## Tuning the volume per atom of Mo2P3F3 (Cmmm) by pressure

This section records a search for the pressure at which the volume per atom of Mo2P3F3 (Cmmm) equals 19.7 Å³ to within 0.1 Å³. All runs used r2SCAN in the unnamed code. My runs can be set up at 0, 1.5, 3 and 6 GPa and nowhere else.

My first run was at 1.5 GPa, and the result is 20.0 Å³. So far the value is too high. Since pressure lowers the volume per atom, I moved to 6 GPa, which gives 19.2 Å³.

A straight line through the two latest runs points to about 3.2 GPa. The nearest available setting is 3 GPa, where I obtained 19.7 Å³. I accepted this value, since it lies within the tolerance, and made no further runs.